The task is to find, among 15 crystals of three elements, a crystal whose band gap is 0.80 eV to within 0.20 eV. I run WC calculations in Elk for one candidate after another. All structures come from an earlier relaxation with PBEsol. The table below gives the mean atomic mass of each candidate, which is known in advance.

| candidate | structure | mean atomic mass (u) |
|---|---|---|
| NaInSe2 | R-3m | 73.9 |
| Zn2TeS | P6_3mc | 72.6 |
| HfCrSb2 | P-3m1 | 118.5 |
| WMoN2 | Pmc2_1 | 77.0 |
| BaAuAs | P-6m2 | 136.4 |
| AlBAs2 | P-4m2 | 46.9 |
| Na2ClF | P4/mmm | 25.1 |
| KCdF3 | cubic perovskite | 41.7 |
| Ba2PCl | R-3m | 85.3 |
| La2SeO2 | P-3m1 | 77.8 |
| LiGaO2 | R-3m | 27.2 |
| TaNbGe | P3m1 | 115.5 |
| Mg2SeS | P4/mmm | 39.9 |
| KVF3 | cubic perovskite | 29.4 |
| FeSeS | P2/m | 55.6 |

I choose the next candidate using a trend from earlier results: in crystals of three elements, a higher mean atomic mass mostly comes with a smaller band gap.

1. The first candidate is Zn2TeS. Its band gap comes out as 0.22 eV.
2. The result lies below the target. Next I take FeSeS, with a lower mean atomic mass of 55.6 u, and obtain 0.45 eV.
3. From the last two results, a straight line suggests a mean atomic mass near 29.7 u. I take KVF3, the nearest of those left at 29.4 u, and obtain 0.67 eV.

This crystal meets the requirement, so no further candidates need to be checked.